# Searching crystals that contain aluminium for a crystal with a chosen Debye temperature

The task is to pick out, among 11 crystals that contain aluminium, one with a Debye temperature of 469.0 K, within 30.0 K. Each candidate is calculated in turn with PET-OMat-S in UPET 0.3.1.

The table below gathers the volume per atom of each candidate, taken from earlier calculations.

```
candidate                 volume per atom (Å³)
AlInP2 (P-4m2)                           23.43
Zn3Al5Au4 (P-42m)                        18.76
Al3AgAsPTe2 (I2_12_12_1)                 26.44
AlFeNi2 (P4/mmm)                         11.69
AlCoCu (half-Heusler)                    14.07
Al3NiPt (P3m1)                           15.10
AlAs (wurtzite)                          23.55
AlB4P4N (R3m)                            11.71
TaAl6Cu2Mo2 (Cm)                         14.98
Sc4AlGaN6 (Cmmm)                         10.87
Y4AlGaSb6 (Pm)                           29.94
```

Among crystals that contain aluminium, the volume per atom and the Debye temperature tend to move in opposite directions in earlier results, so a larger volume per atom points to a lower Debye temperature. This helps decide where to look.

First in line is Sc4AlGaN6, with a calculated Debye temperature of 821.2 K. The value lies above the target. A larger volume per atom is needed, and Zn3Al5Au4, with 18.76 Å³, gives 125.5 K. Following a straight line through the last two points leads to a volume per atom of about 14.86 Å³. The best match left is TaAl6Cu2Mo2, with 14.98 Å³, and the calculation returns 402.8 K. Joining the last two results with a straight line points to a volume per atom of about 14.08 Å³. Among those still untried, AlCoCu (14.07 Å³) is nearest, and its result is 112.7 K. The result for AlCoCu moved away from the target, against the rule of thumb, so the volume per atom is evidently not all that counts. The search goes on. Since the value is below the target, the search moves to a crystal with a smaller volume per atom, namely AlFeNi2 (11.69 Å³), which gives 474.0 K. The result sits close enough to the target to settle the matter, and the search ends with this crystal after five runs.